## Selection among crystals of space group P-62m by maximum zone-centre phonon frequency without LO shift

Here the aim was a maximum zone-centre phonon frequency without LO shift of 171.2 cm⁻¹, within 10.0 cm⁻¹, among 9 crystals of space group P-62m. Each candidate was calculated in turn at the r2SCAN level in the unnamed plane-wave code.

Values of the volume per atom from earlier calculations are available for all candidates and are collected in the table below.

| candidate | volume per atom (Å³) |
|---|---|
| ThCs2F6 | 19.4 |
| Rb5CuSe3 | 40.0 |
| ThNa2F6 | 13.0 |
| CoAs6Te2 | 21.5 |
| ThK2F6 | 15.8 |
| ThRb2F6 | 17.3 |
| Ca2AsH3O6 | 10.9 |
| TiReSi | 14.3 |
| Ta6As5P | 17.1 |

In earlier results for crystals of space group P-62m, those with a larger volume per atom were mostly found to have a lower maximum zone-centre phonon frequency without LO shift, and the candidates were selected accordingly.

We began with Ca2AsH3O6, whose maximum zone-centre phonon frequency without LO shift comes out as 3865.1 cm⁻¹.

With the value above the target, we turned to Rb5CuSe3, whose volume per atom is larger at 40.0 Å³, giving 173.9 cm⁻¹.

Accordingly, this is the crystal being sought, found after two runs.